## Screening crystals that contain lithium for a given isotopically pure lattice thermal conductivity at 300 K

Which of 9 crystals that contain lithium has an isotopically pure lattice thermal conductivity at 300 K of 49.05 W/(m K), within 0.70 W/(m K)? The isotopically pure lattice thermal conductivity at 300 K is calculated for one candidate at a time with PET-OMat-S+D3(BJ) in UPET. The table below gives the known mean atomic mass of every candidate.

| candidate | structure | mean atomic mass (u) |
|---|---|---|
| LiGeBSe4 | I-4 | 58.0 |
| LiMgP | half-Heusler | 20.7 |
| LiZnPS4 | I-4 | 33.1 |
| LiPN2 | I-42d | 16.5 |
| LiZnP | half-Heusler | 34.4 |
| KLiSe | P4/nmm | 41.7 |
| LiGeBO4 | I-4 | 22.1 |
| LiCdP | half-Heusler | 50.1 |
| LiGeBS4 | I-4 | 31.2 |

Within crystals that contain lithium, earlier results link a higher mean atomic mass to a lower isotopically pure lattice thermal conductivity at 300 K in most cases. This points the search to the next candidate.

1. Starting with LiGeBS4, we obtain an isotopically pure lattice thermal conductivity at 300 K of 7.87 W/(m K).
2. The result is below the target. We turn to LiPN2, whose mean atomic mass is lower at 16.5 u, and obtain 48.86 W/(m K).

This result lies within the tolerance, which identifies the crystal being searched for.